## The mean nearest-neighbour distance of Cd2Pb3Se5 (C2/m) as a function of biaxial strain in the (001) plane: locating a target value

Aim of this experiment: find the biaxial strain in the (001) plane that brings the mean nearest-neighbour distance of Cd2Pb3Se5 (C2/m) to 2.835 Å (tolerance 0.002 Å). Method: PBEsol, as implemented in GPAW 26.7.0. In this protocol, the allowed settings are fixed to -2, -1, 0, +1 and +2 %. Intermediate settings cannot be run.

We begin with 0 %, which yields 2.831 Å. Known from physics: stretching a crystal usually moves its atoms apart. With the current value too low, the search moves to +1 % and obtains 2.836 Å. With this, the target of 2.835 Å is met within the tolerance, and the search stops. By interpolation between the runs, the setting for exactly 2.835 Å is about +0.80 %.